## A wanted mean nearest-neighbour distance among crystals of four elements

For 10 crystals of four elements, a mean nearest-neighbour distance of 1.83 Å is sought, within 0.03 Å. One candidate at a time is calculated, using MACE-MPA-0 in MACE.

Known values of mean atomic mass are given for all candidates in the following table.

```
candidate    structure  mean atomic mass (u)
BaNbAsO6          P312                 44.57
LiTi4CuAg2        P4mm                 59.71
BaTa2PbO6       P4/mmm                 80.24
La2AgAu4Sn        R-3m                161.53
BaCaMg4P4         P2/m                 39.85
Ti2TaWN4          P3m1                 64.57
Zn2GeSn2O8        C2/m                 43.75
Cu2HgSnSe4       I-42m                 95.28
Sr2ZrPbO6         I4/m                 56.97
MgZnGeO4    I2_12_12_1                 32.33
```

It has been found for crystals of four elements that, where the mean atomic mass is higher, the mean nearest-neighbour distance is mostly larger as well. This guides the search.

The first choice is BaNbAsO6, with a result of 1.99 Å. The result is too high. A lower mean atomic mass is therefore sought. MgZnGeO4 is chosen (32.33 u), and it gives 1.84 Å. This crystal is accordingly the one looked for, and no further crystals are examined.